The search covers 13 crystals of the CsCl type for a lattice parameter a of 3.082 Å, within 0.060 Å. Each candidate is run separately with PW91 in GPAW. The mean atomic mass of each candidate is already known:

```json
[
  {"candidate": "CsCl", "mean atomic mass (u)": 84},
  {"candidate": "TiCu", "mean atomic mass (u)": 56},
  {"candidate": "CsI", "mean atomic mass (u)": 130},
  {"candidate": "CoGe", "mean atomic mass (u)": 66},
  {"candidate": "HfCu", "mean atomic mass (u)": 121},
  {"candidate": "TiPd", "mean atomic mass (u)": 77},
  {"candidate": "CsBr", "mean atomic mass (u)": 106},
  {"candidate": "CoSi", "mean atomic mass (u)": 44},
  {"candidate": "TiRu", "mean atomic mass (u)": 74},
  {"candidate": "SrHg", "mean atomic mass (u)": 144},
  {"candidate": "GaTe", "mean atomic mass (u)": 99},
  {"candidate": "TiPt", "mean atomic mass (u)": 121},
  {"candidate": "AlCo", "mean atomic mass (u)": 43}
]
```

Among crystals of the CsCl type, those whose mean atomic mass is higher have mostly shown a larger lattice parameter a in earlier results. The search uses this as a guide.

The search starts with CsCl, which gives 4.184 Å. To come down, the next choice is AlCo, whose mean atomic mass of 43 u is lower. It gives 2.855 Å. The result is too low. Next comes TiCu, whose mean atomic mass is higher (56 u). It gives 3.084 Å. That matches the target of 3.082 Å, so this is the crystal sought, found after three runs.